Using MACE-MPA-0 in MACE, we look for the strain along [001] under uniaxial stress at which CsLaNb2O7 (P4/mmm) reaches a volume per atom of 16.321 Å³, allowing 0.010 Å³ either way. Only a fixed set of settings is available for runs, namely 0, +0.75, +1.5 and +2.25 %.

The first result, at +2.25 %, is 16.473 Å³.

Given that stretching a crystal usually gives it more volume, and with the last value too high, the search moves on to +0.75 %. That run gives 16.322 Å³. This falls inside the tolerance, so the search is finished.